**Search among crystals of space group R-3m that contain sulfur for a specified maximum zone-centre phonon frequency without LO shift**

This section describes a search among 13 crystals of space group R-3m that contain sulfur for a maximum zone-centre phonon frequency without LO shift of 176 cm⁻¹ (tolerance 6 cm⁻¹). Candidates were calculated sequentially with PBE in GPAW.

The following table gives the known mean atomic mass for every candidate.

| candidate | mean atomic mass (u) |
|---|---|
| Pb2TeS | 143.5 |
| Hg2SeS | 128.1 |
| RbLaS2 | 72.1 |
| TlBiS2 | 119.4 |
| RbYS2 | 59.6 |
| KSbS2 | 56.2 |
| ZrSn3S8 | 58.7 |
| Sn2SeS | 87.1 |
| CuInS2 | 60.6 |
| NaBiS2 | 74.0 |
| Ge2SeS | 64.1 |
| AgBiS2 | 95.2 |
| KYS2 | 48.0 |

Earlier results for crystals of space group R-3m that contain sulfur show that those with a higher mean atomic mass mostly have a lower maximum zone-centre phonon frequency without LO shift, and this trend was used to guide the choice of candidates. The first calculation, for CuInS2, yields a maximum zone-centre phonon frequency without LO shift of 407 cm⁻¹. Since the result is too high, a candidate with a higher mean atomic mass was selected, namely Pb2TeS (143.5 u), which gives 158 cm⁻¹. The last two results, connected by a straight line, point to a mean atomic mass of around 137.5 u. Of those remaining, Hg2SeS lies nearest at 128.1 u and yields 174 cm⁻¹. This crystal meets the requirement, and no further candidates were examined.